# Locating a target mean nearest-neighbour distance for RbLaS2 (R-3m) by scanning the biaxial strain in the (0001) plane

This work finds, by PBE calculations with VASP, the biaxial strain in the (0001) plane for which the mean nearest-neighbour distance of RbLaS2 (R-3m) equals 3.066 Å to within 0.002 Å. Runs are available at -2, -1, 0, +1 and +2 % and at no intermediate values.

At 0 %, the initial calculation yields 3.044 Å. Because stretching a crystal usually moves its atoms apart, a result that is too low points to +1 % as the next setting. This run gives 3.055 Å.

Linear estimation from the last two points suggests about +2.0 %, so +2 % is run next, yielding 3.067 Å. This lies within the tolerance of the target, so the search ends after three runs.

For reference, each run is given below in chronological order.

| strain (%) | mean nearest-neighbour distance (Å) |
|---|---|
| 0 | 3.044 |
| 1 | 3.055 |
| 2 | 3.067 |